At which biaxial strain in the (001) plane does the density of Zr3HfTi2N6 (Cm) reach 7.94 g/cm³, within 0.01 g/cm³? Calculations with PBEsol in the unnamed code are used to answer this question. Within this study, a crystal can be computed at -1, -0.5, 0, +0.5 and +1 % only.

A first calculation at 0 % yields 7.99 g/cm³. It is well established that stretching a crystal usually lowers its density. As the current result was too high, the setting +0.5 % was the sensible next choice, and it returned 7.93 g/cm³.

This meets the target within the tolerance, and two runs were needed in all. Interpolation suggests that the precise value of 7.94 g/cm³ lies at around +0.417 %.